At which share of Ti replaced by Zr does the mean nearest-neighbour distance of TiO (P-62m) reach 2.02 Å, within 0.01 Å? Calculations with PBE in VASP can answer this. Runs were possible at a fixed set of settings only. These were 0, 16.7, 50, 83.3 and 100 %.

At 83.3 %, the calculation gives 2.18 Å. That is too high. One run does not show which way to go, so we try 100 %. It gives 2.19 Å. We went the wrong way. At 50 %, on the opposite side, the calculation gives 2.11 Å. The change helped but fell short. A run further along, at 16.7 %, gives 2.04 Å. A straight line through the last two runs hits the target at about 7 %. The nearest available setting is 0 %. It gives 2.02 Å. That is within the tolerance, and the search ends.